### Which biaxial strain in the (0001) plane gives HfAl2 (P6_3/mmc) the density we want?

I want the density of HfAl2 (P6_3/mmc) to come to 7.68 g/cm³, within 0.02 g/cm³, and I search for the biaxial strain in the (0001) plane that achieves this with PET-MAD-S 1.6 calculations in UPET. Keep in mind that the calculations cover just -1.6, -0.8, 0, +0.8 and +1.6 %. Values in between were not computed.

I start at +0.8 % and get 7.50 g/cm³. With the value too low, I look at what we know: stretching a crystal usually lowers its density. This points me to 0 %, and that run gives 7.59 g/cm³. Drawing a straight line through the last two results, I expect the target near −0.80 %. I run the closest available setting, −0.8 %, and get 7.68 g/cm³. The result lies within the tolerance, so I am done after three runs.